For Bi4Te3S3 (single layer) I look for the biaxial strain in its plane that brings the ionisation energy to 5.539 eV, give or take 0.010 eV, using PBEsol in GPAW 26.7.0. I can only run the calculations at 0, +0.8, +1.6 and +2.4 %.

Run 1, at +2.4 %, gives 5.666 eV. The first run already sat at an end of the available settings and gave a value that is too high. Only one direction is left to try. I took +0.8 %, which gives 5.536 eV. The run at +0.8 % gives 5.536 eV, which meets the target. I stop here after two runs. Interpolating between runs places exactly 5.539 eV near +0.837 %.